Finding the strain along [010] under uniaxial stress that gives BaTeF6 (Fdd2) a chosen volume per atom

Which strain along [010] under uniaxial stress gives BaTeF6 (Fdd2) a volume per atom of 15.899 Å³, within 0.020 Å³? To find out, we calculate the volume per atom with r2SCAN in VASP at several settings. Only the settings -2, -1, 0, +1 and +2 % are open to calculation, and no values in between can be tried.

Starting at 0 %, we find 15.947 Å³.

So far the value is too high. Physics gives a clear hint here: stretching a crystal usually gives it more volume. Following that hint, we move to -1 % and obtain 15.865 Å³.

The target of 15.899 Å³ lies between the results for -1 % and 0 %, two neighbouring settings, but neither result is within the tolerance. The closer of the two is -1 %, with 15.865 Å³. A straight line between the two results reaches the target at about -0.6 %.